This search goes through 11 crystals that contain silicon looking for a volume per atom of 10.879 Å³, within 0.400 Å³. We run BEEF-vdW in VASP 6.6.1 on one candidate at a time.

Here is the mean atomic mass of each candidate, which we already know:

| candidate | structure | mean atomic mass (u) |
|---|---|---|
| TiNbSi4 | F222 | 42 |
| SrSiO3 | cubic perovskite | 33 |
| Sr2SiGeO6 | Pmma | 37 |
| WSi2 | I4/mmm | 80 |
| Fe2CoSi | F-43m | 50 |
| TiTa3Si2 | Fmm2 | 108 |
| WSiC2 | P6_3mc | 59 |
| ZrNiSi2 | Pmn2_1 | 52 |
| La2SiGe | Amm2 | 95 |
| MgBeSi2As4 | I-4 | 49 |
| TiMoSi4 | F222 | 43 |

In earlier results for crystals that contain silicon, those with a higher mean atomic mass have tended to show a larger volume per atom, and we use that to choose the next candidate.

The first candidate is TiMoSi4, and it gives 13.771 Å³. The result is above the target, so the next pick has a lower mean atomic mass. That is SrSiO3, with 33 u, and it gives 10.138 Å³. A linear estimate from the last two results points to a mean atomic mass near 35 u. The nearest remaining candidate is Sr2SiGeO6 (37 u), which gives 10.825 Å³. With that, we have found the crystal we wanted, and no further candidates need checking.